### Screening crystals of the NiAs type for a target volume per atom

Target: a volume per atom of 21.8 Å³, within 0.5 Å³, among 9 crystals of the NiAs type. Candidates are run one by one with PBE in VASP 6.6.1.

Already available for all candidates is the mean atomic mass:

```
candidate  mean atomic mass (u)
BN                        12.41
CdS                       72.23
PtS                      113.57
AlC                       19.50
LiAu                     101.95
WSn                      151.28
ZnSe                      72.18
MgW                      104.07
AuSn                     157.84
```

Guide for crystals of the NiAs type, from earlier results: a higher mean atomic mass mostly comes with a larger volume per atom. Calculated first, AlC has a volume per atom of 9.7 Å³. Below the target. A higher mean atomic mass is tried with PtS (113.57 u), which gives 16.9 Å³. The result falls short, so the search moves to a higher mean atomic mass: AuSn (157.84 u) yields 23.7 Å³. A linear estimate gives a mean atomic mass of about 145.47 u. The closest remaining candidate is WSn, at 151.28 u, with 22.1 Å³. This is the crystal that was sought, and the search ends.